We look for the pressure at which Mg3Cd3Sb4 (P-42m) has a density of 5.645 g/cm³. A deviation of up to 0.030 g/cm³ is accepted. Each run is a PBE+D4 calculation with VASP. Runs can be done at 0, 1.5, 3 and 6 GPa and nowhere else. Any answer has to come from one of these settings.

Run 1 is at 3 GPa and gives 5.385 g/cm³. The last result is too low. The relevant physics is that pressure raises the density. 6 GPa lies on the side this suggests. Its result is 5.658 g/cm³. That is close enough to 5.645 g/cm³. We stop after two runs. An interpolation between runs places the exact value of 5.645 g/cm³ at about 5.86 GPa.